**Matching a wanted maximum atomic spin moment among crystals of space group C2/m that contain oxygen**

My aim was a crystal with a maximum atomic spin moment of 3.99 μB, within 0.10 μB, chosen from 14 crystals of space group C2/m that contain oxygen. I calculated each candidate's maximum atomic spin moment in turn with PBEsol in SIESTA 5.4.2. The table below lists the volume per atom for every candidate, taken from earlier calculations.

```
candidate   volume per atom (Å³)
ZrHf2VO8                   10.28
Cr2CuO3                     9.97
Na2HfCoO4                  11.26
Ti3VO8                     10.21
Na2CoSiO4                   9.57
Na2CoSnO4                  11.46
TaMnO4                     12.60
V3WO8                      10.18
Ni2CuO3                     8.92
FeRuSb2O6                  12.15
TiNb2VO8                   10.95
FeRuBi2O6                  12.12
Mn3Co3S2O4                 10.24
TaFeO4                     12.78
```

For crystals of space group C2/m that contain oxygen, earlier results show a clear tendency: a larger volume per atom mostly comes with a larger maximum atomic spin moment. I let this guide the choice. The first candidate is Na2CoSnO4, and its maximum atomic spin moment comes out as 2.58 μB. That is too low, so next comes a crystal with a larger volume per atom: TaFeO4, with 12.78 Å³. It gives 4.02 μB. This crystal fits the target of 3.99 μB, and I stopped there after two runs.